Suppose we need AlP (wurtzite) with an ionisation energy of 5.699 eV, within 0.004 eV. Which thickness of a film with (10-10) faces achieves this? Calculations with PBE in GPAW 26.7.0 will tell. Calculations are available only at the following settings: 6.7, 10.1, 13.5 and 16.8 Å.

At 16.8 Å, the first result is 5.675 eV.

Our first choice was an extreme setting, and it produced a value that is too low. Only one side of the range is left to search. Running 10.1 Å gives 5.702 eV.

Since this result is within the tolerance of the target, no further run is needed.